## Tuning the volume per atom of TiWTe8 (P422) by biaxial strain in the (001) plane

The aim is to find the biaxial strain in the (001) plane at which the volume per atom of TiWTe8 (P422) reaches 28.528 Å³, within 0.100 Å³. Calculations with PBEsol in VASP are used to answer this. Runs can be carried out at -2.4, -1.2, 0, +1.2 and +2.4 %, and at no other settings.

A first calculation is made at 0 % and gives 27.943 Å³. It is known that stretching a crystal usually gives it more volume. With the current value too low, the search therefore continues at +1.2 %, where the result is 28.492 Å³. With this value inside the tolerance, no further runs are needed.